The aim of this series of runs is to find the number of layers at which the band gap of GeSe (Pnma) reaches 1.086 eV, within 0.010 eV. Each run is an r2SCAN+rVV10 calculation in VASP. The calculations start from crystal structures that had previously been relaxed with rev-vdW-DF2. Calculations in this data set can be run only at 1, 2, 3 and 4 layers, and no intermediate settings are available.

At 4 layers, the starting point, the calculation yields 1.010 eV. The search began at one end of the settings, where the result turned out too low. Only one direction was left open after that, and the following run, at 3 layers, gave 1.082 eV. This is within the tolerance of the target, so the search ended here after two runs.